We have 13 crystals of four elements. We want one whose maximum zone-centre phonon frequency without LO shift is 347 cm⁻¹, give or take 20 cm⁻¹. The maximum zone-centre phonon frequency without LO shift comes from r2SCAN calculations in the unnamed plane-wave code, one crystal after another. Earlier calculations give the mean nearest-neighbour distance of each candidate:

\begin{tabular}{lr}
\hline
candidate & mean nearest-neighbour distance (Å) \\
\hline
ZnAlCuSe3 (Cm) & 2.3942 \\
TaNbRuW (F-43m) & 2.7561 \\
ZrHf2NbN4 (I-4m2) & 2.2297 \\
ZrTaCN (P3m1) & 2.2352 \\
ScAlIn2O4 (P-3m1) & 2.0815 \\
GaIn5SbP5 (P3m1) & 2.5369 \\
Ca2ZnWO6 (I4/m) & 2.0247 \\
ZnGa2SiN4 (I-42m) & 1.8350 \\
Cd3HgTe2Se2 (P3m1) & 2.7214 \\
NbWSi3Ge (P4mm) & 2.6315 \\
Al3GaIn2N6 (P3m1) & 1.9314 \\
LiH2ClO (Cmcm) & 1.4313 \\
Mg2Zn2CdSe5 (I-4m2) & 2.5182 \\
\hline
\end{tabular}

We use a trend from earlier results. In crystals of four elements, the maximum zone-centre phonon frequency without LO shift is mostly lower when the mean nearest-neighbour distance is larger.

We start with ZrHf2NbN4. The result is 532 cm⁻¹. This is too high. So the next crystal should have a larger mean nearest-neighbour distance. We take ZrTaCN, with mean nearest-neighbour distance 2.2352 Å. It gives 710 cm⁻¹. The result for ZrTaCN moved away from the target. This goes against the rule of thumb. So mean nearest-neighbour distance is not all that counts. The search goes on. Since the result is too high, we choose a crystal with a larger mean nearest-neighbour distance. This is ZnAlCuSe3, at 2.3942 Å. Its result is 381 cm⁻¹. From a straight line through the two most recent points, a mean nearest-neighbour distance of about 2.4106 Å is expected to meet the target. Among those left, Mg2Zn2CdSe5 (2.5182 Å) is nearest, and its result is 335 cm⁻¹. This is the crystal we wanted. It took four runs.